This search runs through 12 crystals of three elements, one calculation at a time, until one has a band gap of 3.225 eV, within 0.200 eV. All calculations use AM05 in SIESTA.

Earlier calculations already provide the mean nearest-neighbour distance of each candidate, as listed below.

```
candidate  structure  mean nearest-neighbour distance (Å)
CuSbSe2         P3m1                                 2.49
Si2N2O        Cmc2_1                                 1.68
LaRu2P2       I4/mmm                                 2.50
AlIn3Pt2        Cmmm                                 2.65
TiGeO4         I-4m2                                 1.92
SrZrO3           R3m                                 2.18
AlBAs2           R3m                                 2.19
SrHfN2          R-3m                                 2.34
TlPbI3          Cmcm                                 3.25
AlGa2Sb3          Cm                                 2.67
ZrSiO4         F-43m                                 1.69
MgWO4           P2/c                                 1.88
```

Previous results for crystals of three elements point to a pattern. Those with a larger mean nearest-neighbour distance tend to have a smaller band gap, and this pattern steers the search.

First in line is AlBAs2, with a result of 0.588 eV. Too low, so we move to a smaller mean nearest-neighbour distance. The choice is Si2N2O, whose mean nearest-neighbour distance is 1.68 Å, and its result is 5.300 eV. The last result lies above the target, which calls for a larger mean nearest-neighbour distance. The candidate SrZrO3, at 2.18 Å, yields 3.328 eV. This is close enough to the target of 3.225 eV, so this crystal is the one the search was looking for, found after three runs.